Searching crystals that contain tantalum for a target formation energy

Here the aim was a formation energy of -0.8550 eV/atom, within 0.0500 eV/atom, among 14 crystals that contain tantalum. Each candidate was calculated in turn at the r2SCAN level in the unnamed plane-wave code. The mean atomic mass of each candidate is already known and listed below.

```
candidate	structure	mean atomic mass (u)
Ti2TaRu3	P4/mmm	96.6
TaNbMo2	Cmm2	116.4
TaNb2N3	Cm	68.1
LaMg2TaO6	C2/m	46.4
TaVB4	Pmma	45.9
ZrTaV4	I2_12_12_1	79.3
Ta7NbC2N2	Pm	117.6
TiTaMo2	Heusler	105.2
Ta2Pd5Ir5	P2/c	154.6
Ta5Ge3	P6_3/mcm	140.3
TiTaAlW	F-43m	109.9
ScTaRu2	Heusler	107.0
ZrTa8Nb	P-1	163.2
Ta2MoCN2	Amm2	83.0
```

For crystals that contain tantalum, earlier results indicate that the formation energy is mostly higher where the mean atomic mass is higher. This served as a guide in the search. The first candidate, ScTaRu2, gives a formation energy of -0.6900 eV/atom. Next, Ti2TaRu3 was chosen for its lower mean atomic mass of 96.6 u, since the previous value was too high. It yields -0.6977 eV/atom. Being too high, the value calls for a lower mean atomic mass. For Ta2MoCN2, with 83.0 u, the result is -0.8886 eV/atom. Accordingly, this is the crystal being sought, found after three runs.